The task is to find, among 15 films with (001) faces, one with an ionisation energy of 7.791 eV, give or take 0.200 eV. Each candidate is calculated in turn with HSE06@PBE in GPAW 26.7.0. The atomic positions and cells come from an earlier relaxation with r2SCAN. Previous work has computed the band gap for each candidate. The table collects these values.

| candidate | crystal structure | film | band gap (eV) |
|---|---|---|---|
| BaO(001) | rock salt | 11.0 Å | 3.3 |
| NaReO4(001) | I4_1/a | 8.7 Å | 5.2 |
| CsI(001) | – | 12 Å, Cs at the surface | 4.8 |
| YN(001) | rock salt | 12.1 Å | 1.4 |
| BaTeO3(001) | P2_1/m | 6.8 Å | 5.0 |
| SiGe2(001) | C2/c | 16.2 Å, H-capped | 1.4 |
| BiPO4(001) | Cmcm | 3.6 Å | 4.6 |
| PbF2(001) | P4_12_12 | 6.0 Å | 5.4 |
| Li4PH(001) | I4_1/a | 6.0 Å | 2.3 |
| CaI2(001) | Pnnm | 13.7 Å | 4.8 |
| Ta2O5(001) | C2/c | 8.0 Å | 4.8 |
| Ge2SnO6(001) | C2/c | 5.3 Å | 2.8 |
| ZnSb(001) | Pbca | 8.1 Å | 1.0 |
| Pb4TeSe2S(001) | C2/m | 21.3 Å | 1.0 |
| HfSnO4(001) | P2_1/m | 13.6 Å | 3.9 |

Earlier results for films with (001) faces show a pattern. Those with a larger band gap mostly have a higher ionisation energy. That helps steer the search.

The search opens with BiPO4(001). Its ionisation energy is 8.183 eV.

This is above the target. A candidate with a smaller band gap should help, and BaO(001) has one, at 3.3 eV. Its result is 4.233 eV.

The result falls short. We turn to a crystal with a larger band gap: HfSnO4(001), at 3.9 eV. Its result is 7.881 eV.

That makes this crystal the answer. It took three runs to find it.